VWN2 (Imm2): determination of the biaxial strain in the (010) plane required for a specified in-plane stress

The task is to find the biaxial strain in the (010) plane at which the in-plane stress of VWN2 (Imm2) reaches −9.02 GPa, to within 2.00 GPa. Calculations with PBEsol in VASP 6.6.1 are used to answer it. Calculations can only be run at the following settings: -2, -1, +1 and +2 %.

At +2 % the result is 14.61 GPa. The result stands too high, and more stretching needs more tensile stress. On that basis −1 % is chosen next and gives −8.53 GPa. This is within tolerance of the target, so the search ends after two runs.